The aim here is a density of states near the Fermi level of 0.173 states/eV per atom for GeSn5C4 (R3m), accurate to 0.001 states/eV per atom, and the setting to vary is the pressure. All runs use AM05 in SIESTA. The calculations are limited to a fixed set of settings, namely 0, 2.5, 5 and 10 GPa, and no values in between are available.

We begin at 0 GPa and obtain 0.316 states/eV per atom. With the first run at one end of the range and its value too high, there is only one direction left to search. 2.5 GPa comes next and yields 0.173 states/eV per atom. This result is within the tolerance, so the search is finished.